Goal for GaInO3 (R32): find the strain along [0001] under uniaxial stress at which its transverse strain reaches −0.342 %, within 0.040 %. We calculate this with r2SCAN in VASP 6.6.1. The available settings are limited to -1.5, -0.75, +0.75 and +1.5 %, and the answer must be sought among these.

Run 1 at +0.75 % gives −0.176 %. With the value too high and knowing that a crystal that is stretched in one direction usually shrinks across it, we step over to +1.5 %. That run gives −0.359 %. That matches −0.342 % within the tolerance. Search finished.